Among 10 crystals of space group P4/mbm, I look for one with a density of 11.24 g/cm³, within 0.30 g/cm³, calculating one candidate at a time with PBEsol in GPAW.

I start from the known mean atomic mass of the candidates, listed here.

| candidate | mean atomic mass (u) |
|---|---|
| Li2Ga5 | 52 |
| K3SiCl7 | 36 |
| SrRuO3 | 47 |
| NaNbO3 | 33 |
| SrSnO3 | 51 |
| Ta3Ga2 | 136 |
| Sr2ZrTiO6 | 41 |
| NaTaO3 | 50 |
| Hf3Ge2 | 136 |
| Hf3Si2 | 118 |

Among crystals of space group P4/mbm, a higher mean atomic mass mostly goes with a higher density, according to earlier results. That guides which candidate I try.

I start with Ta3Ga2, which gives 13.85 g/cm³.

That is too high, so I take a crystal with a lower mean atomic mass next: Hf3Si2, whose mean atomic mass is 118 u. It gives 11.13 g/cm³.

This meets the target 11.24 g/cm³ within the tolerance, and the search ends with this crystal.